To find at which share of Te replaced by S the lattice parameter a of WMoTe4 (single layer) comes to 3.4697 Å, within 0.0200 Å, we ran calculations with PBE in Quantum ESPRESSO 7.5. Runs are possible at 0, 25, 50, 75 and 100 % and at no other setting.

The first run, at 0 %, gives 3.5671 Å. The starting setting sat at the edge of what is available, and the value it produced is too high. That leaves only settings on one side. Running 25 % next gives 3.4700 Å. The value falls within the tolerance of the target, which completes the search in two runs.